This search looks for a crystal with a transverse speed of sound of 4.80 km/s, within 0.09 km/s, among 12 crystals that contain titanium. Each candidate is calculated separately with PBEsol as implemented in the unnamed plane-wave code. The candidates and their volume per atom, known from earlier calculations, are as follows.

<table>
<tr><th>candidate</th><th>volume per atom (Å³)</th></tr>
<tr><td>TiAlNiIr (P4mm)</td><td>13.283</td></tr>
<tr><td>TiNbAlW (P4mm)</td><td>16.133</td></tr>
<tr><td>ZrTi2NbN4 (R3m)</td><td>10.215</td></tr>
<tr><td>ZrTiSi3Ge (C2)</td><td>15.461</td></tr>
<tr><td>Ti2VC3 (Immm)</td><td>9.464</td></tr>
<tr><td>TiAlCoCu (P4mm)</td><td>12.653</td></tr>
<tr><td>Sr2TiNbO6 (I4/m)</td><td>12.329</td></tr>
<tr><td>TiGa2Ag (I-4m2)</td><td>15.899</td></tr>
<tr><td>Zr2TiNbN4 (P4/mmm)</td><td>10.914</td></tr>
<tr><td>La2TiInO6 (R-3)</td><td>12.995</td></tr>
<tr><td>Ti2SnPbO6 (P4/mmm)</td><td>11.950</td></tr>
<tr><td>ThTiB4 (Cmmm)</td><td>11.162</td></tr>
</table>

Earlier results for crystals that contain titanium show that those with a larger volume per atom mostly have a lower transverse speed of sound. This guides the choice of candidates.

The first calculation, for TiNbAlW, gives 2.90 km/s. This is below the target, so a crystal with a smaller volume per atom is taken next: TiAlCoCu, with a volume per atom of 12.653 Å³. It gives 3.32 km/s. Since the value falls short of the target, the search moves to a smaller volume per atom and takes ZrTi2NbN4 (10.215 Å³). Its result is 5.02 km/s. A linear estimate from the last two results puts the target near a volume per atom of 10.531 Å³. The nearest remaining candidate is Zr2TiNbN4 (10.914 Å³), which yields 4.81 km/s. The value is within the tolerance of the target, so this is the crystal that was looked for, and four runs were needed.